Task: among 16 crystals of four elements, find one whose longitudinal speed of sound is 7.4 km/s, within 0.1 km/s. The longitudinal speed of sound comes from PBEsol calculations in Quantum ESPRESSO, done one at a time. The volume per atom of each candidate is known from earlier calculations:

| candidate | volume per atom (Å³) |
|---|---|
| CaLaAlO4 (I4mm) | 11.959 |
| Ba2LaNbO6 (C2/m) | 15.910 |
| Ca2MgSbN (P4/mmm) | 20.201 |
| Mg2ZnCdSe4 (C2/m) | 20.332 |
| Al3InSb2As2 (Pmm2) | 27.113 |
| AlBPN (R3m) | 11.444 |
| Cs2NaInCl6 (Fm-3m) | 28.895 |
| Al6SbAs4P (Cm) | 23.398 |
| SrGaGeH (P3m1) | 18.527 |
| HfPtRuSi2 (I-4m2) | 15.193 |
| Si2GeSnO8 (C2) | 15.209 |
| MgCdHgS3 (P3m1) | 24.236 |
| Y2HfGeO7 (Cm) | 14.960 |
| AlGaSbAs (P3m1) | 25.845 |
| Ba2TiPbO6 (Fm-3m) | 13.993 |
| Al2GaSbP2 (I-4m2) | 22.921 |

Previous results for crystals of four elements suggest a link: a larger volume per atom mostly comes with a lower longitudinal speed of sound. The choice of candidates follows this.

For a start, Al2GaSbP2 is taken. Its longitudinal speed of sound is 5.8 km/s.

Too low. The search moves to a smaller volume per atom and takes SrGaGeH (18.527 Å³). Its result is 4.6 km/s.

This is against the rule of thumb: SrGaGeH lies further from the target. Other factors besides the volume per atom matter. The search continues. Since the value is too low, AlBPN is chosen next for its smaller volume per atom, 11.444 Å³. It gives 10.4 km/s.

A straight line through the last two results reaches the target at a volume per atom near 15.108 Å³. Next is HfPtRuSi2, closest at 15.193 Å³, which gives 5.4 km/s.

A straight line through the last two results puts the target at a volume per atom of about 13.693 Å³. Of the remaining candidates, Ba2TiPbO6 comes nearest, with 13.993 Å³, and gives 5.9 km/s.

That is too low, so the next candidate has a smaller volume per atom: CaLaAlO4, with 11.959 Å³. It gives 7.3 km/s.

This crystal is the one that was looked for, and the search ends after six runs.